### The hunt through crystals that contain strontium for a given maximum zone-centre phonon frequency without LO shift

The search covers 11 crystals that contain strontium, looking for one with a maximum zone-centre phonon frequency without LO shift of 91 cm⁻¹, within 20 cm⁻¹. Each candidate is calculated separately with LDA in GPAW 26.7.0. Earlier calculations supply one number per candidate, the mean nearest-neighbour distance:

| candidate | mean nearest-neighbour distance (Å) |
|---|---|
| SrScGeH (P-6m2) | 2.40 |
| SrCuP (P6_3/mmc) | 2.59 |
| Sr2Hg (I4/mmm) | 3.32 |
| SrHfO3 (cubic perovskite) | 2.20 |
| SrSi2 (P4_332) | 2.64 |
| SrCu2Se2 (I4/mmm) | 2.60 |
| CsSrF3 (cubic perovskite) | 2.52 |
| SrHfN2 (R-3m) | 2.32 |
| SrLiAs (P-6m2) | 2.75 |
| SrTl (CsCl type) | 3.42 |
| SrGe2 (CdI2 type) | 2.73 |

A pattern from earlier results for crystals that contain strontium helps here: those whose mean nearest-neighbour distance is larger mostly have a maximum zone-centre phonon frequency without LO shift that is lower.

The search starts with SrHfN2, whose maximum zone-centre phonon frequency without LO shift turns out to be 620 cm⁻¹. The result is too high. Aiming lower, we pick a candidate with a larger mean nearest-neighbour distance, namely Sr2Hg with 3.32 Å, and obtain 123 cm⁻¹. A linear estimate from the last two results points to a mean nearest-neighbour distance near 3.38 Å. The closest remaining candidate is SrTl, with 3.42 Å, and its result is 98 cm⁻¹. The value lies within the tolerance, which makes this crystal the answer to the search.